The pressure is sought at which the minimum direct gap of AlGa2B3N6 (Amm2) comes to 2.63 eV, to within 0.01 eV. Runs use r2SCAN+D3(BJ) with VASP. The crystal structures were relaxed beforehand with PBE+D3(BJ). Calculations are available only at 0, 1.5, 3 and 6 GPa.

At 0 GPa, the starting point, the result is 2.54 eV.
Because the first run, at the end of the range, gave too low a value, all remaining candidates lie on one side. The next is 3 GPa, with a result of 2.63 eV.
This is within the tolerance of the target, and the search ends after two runs.